### Searching crystals of three elements for a target longitudinal speed of sound

The aim is to find, among 11 crystals of three elements, a crystal whose longitudinal speed of sound is 4.947 km/s within 0.200 km/s. We use MACE-MPA-0 in MACE and calculate one candidate at a time. The mean nearest-neighbour distance of each candidate is known from previous calculations and is given in the table.

| candidate | structure | mean nearest-neighbour distance (Å) |
|---|---|---|
| AlFeO3 | R3c | 1.917 |
| FeCu3Sb2 | P4mm | 2.611 |
| CoNiS2 | P-3m1 | 2.337 |
| CuPbTe2 | P4/mmm | 3.070 |
| Pd6SiGe2 | P-6 | 2.500 |
| Al2CuRh2 | P3m1 | 2.484 |
| MgCr2Se4 | spinel | 2.563 |
| AlIn3S6 | R3 | 2.488 |
| YSc4N5 | C2/m | 2.245 |
| Ni6BAs2 | P-62m | 2.234 |
| Fe3Co2Ni | Cmmm | 2.468 |

Among crystals of three elements, a larger mean nearest-neighbour distance has in earlier results mostly gone with a lower longitudinal speed of sound, and we use this to pick the next candidate.

First we calculate Ni6BAs2 and obtain 5.454 km/s.

Too high, so we pick a larger mean nearest-neighbour distance. For YSc4N5, with 2.245 Å, we get 9.049 km/s.

With YSc4N5, we moved away from the target, which the rule of thumb did not predict. The mean nearest-neighbour distance alone does not decide the outcome. The search continues. We need a lower value, so we choose CuPbTe2 with its larger mean nearest-neighbour distance of 3.070 Å. It gives 2.926 km/s.

The result is below the target. Next is MgCr2Se4, with a smaller mean nearest-neighbour distance of 2.563 Å, which gives 4.396 km/s.

A straight line through the last two points reaches the target at a mean nearest-neighbour distance near 2.373 Å. The best match left is CoNiS2, with a mean nearest-neighbour distance of 2.337 Å, which gives 4.863 km/s.

This crystal is the one we were looking for.